The aim is to find the thickness of a film with (11-20) faces that brings the band gap of Cd2TeSe (P3m1) to 1.21 eV within 0.05 eV, using PBE calculations performed in Quantum ESPRESSO. The available runs are restricted to the settings 4.5, 6.8, 9.1 and 11.3 Å.

A first calculation at 4.5 Å gives 2.14 eV. Because the initial run was made at the extreme setting and its value was too high, the search could continue in one direction only. At 9.1 Å the value is 1.47 eV.

The direction of the last step was correct, but the target was not reached. Continuing to 11.3 Å gives 1.22 eV. This lies within the tolerance, and the search is complete after three runs.